### Dependence of the volume per atom of GaInSbP (P3m1) on biaxial strain in the (0001) plane

The question was at which biaxial strain in the (0001) plane the volume per atom of GaInSbP (P3m1) comes to 26.2 Å³, within 0.1 Å³. We answered it with PBEsol calculations in VASP 6.6.1. Runs can be performed at -2, -1, 0, +1 and +2 %, and at no other setting.

A first calculation at -1 % yielded 26.6 Å³.

So far the result is too high. It is known that stretching a crystal usually gives it more volume. The search therefore moves to -2 %. There the value is 26.2 Å³. This meets the tolerance. In total, the search required two runs.